**Crystals that contain aluminium: a search by mean nearest-neighbour distance**

Which of these 11 crystals that contain aluminium has a mean nearest-neighbour distance of 2.678 Å, within 0.030 Å? We calculate the mean nearest-neighbour distance for one candidate at a time, using MACE-MPA-0 in MACE 0.3.16. We already have the mean atomic mass for all candidates, as listed here:

| candidate | structure | mean atomic mass (u) |
|---|---|---|
| Hf2AlPt | Pmmm | 144.8 |
| La2LuAlO6 | Pm | 57.6 |
| AlIn3N4 | R-3m | 53.4 |
| KTaAl2O6 | P4mm | 37.0 |
| Al4CuRu | I422 | 45.4 |
| Al2CoRu | I4mm | 53.5 |
| Al2GaInO6 | Cm | 33.5 |
| YAlO3 | R3m | 32.8 |
| AlIn2Cu3O6 | P-3m1 | 45.3 |
| MnAl | CsCl type | 41.0 |
| AlAuO2 | P6_3/mmc | 64.0 |

Here is a helpful pattern from earlier results: among crystals that contain aluminium, the mean atomic mass and the mean nearest-neighbour distance mostly rise together. So we let the mean atomic mass guide our choice.

First we calculate YAlO3 and get a mean nearest-neighbour distance of 1.978 Å. We are below the target, which points to a higher mean atomic mass. The next candidate is AlAuO2, with a mean atomic mass of 64.0 u, and it gives 1.993 Å. Since the result is too low, the next candidate should have a higher mean atomic mass. We take Hf2AlPt (144.8 u) and get 2.929 Å. Here the search comes to an end without a hit. To see why, look at the range: based on what we have computed and the rule behind the search, the mean atomic mass should sit between 64.0 u and 144.8 u. Every candidate still left lies outside it. Of the crystals we did compute, Hf2AlPt came closest, with 2.929 Å.